# A search among crystals of the CsCl type that contain copper for a specified maximum zone-centre phonon frequency without LO shift

This brief records a search among 10 crystals of the CsCl type that contain copper for a maximum zone-centre phonon frequency without LO shift of 204.6 cm⁻¹ (tolerance 3.0 cm⁻¹). Each candidate is calculated in turn with Quantum ESPRESSO at the PBEsol level. Previous calculations give the following volumes per atom for the candidates.

```
candidate  volume per atom (Å³)
CuPd                     12.982
AlCu                     12.869
CuAg                     14.001
MgCu                     14.964
ZnCu                     12.239
CoCu                     10.843
ScCu                     16.424
CdCu                     15.267
TiCu                     13.988
YCu                      19.945
```

The selection is guided by a trend seen in earlier results for crystals of the CsCl type that contain copper: those with a larger volume per atom tend to have a lower maximum zone-centre phonon frequency without LO shift. The first result, for CuPd, is 224.7 cm⁻¹. Being too high, the last result points to a larger volume per atom. CuAg, with 14.001 Å³, is calculated next and gives 202.4 cm⁻¹. This candidate satisfies the target within the tolerance, which completes the search after two runs.